The runs below search for the share of Ba replaced by Ca that gives Ba3PbO (Pm-3m) a mean nearest-neighbour distance of 2.856 Å, allowing 0.020 Å either way. They were done with MACE-MPA-0 in MACE. Within this data set, results can only be looked up at 0, 33.3, 66.7 and 100 %.

The search starts at 66.7 %, where the result is 2.763 Å. Too low so far. A second point is needed to find the direction, and the run at 0 % gives 2.996 Å. Drawing a straight line through the last two results puts the target near 40 %. The closest setting that can be used is 33.3 %, and it gives 2.862 Å. The result is within the tolerance, so the search stops here.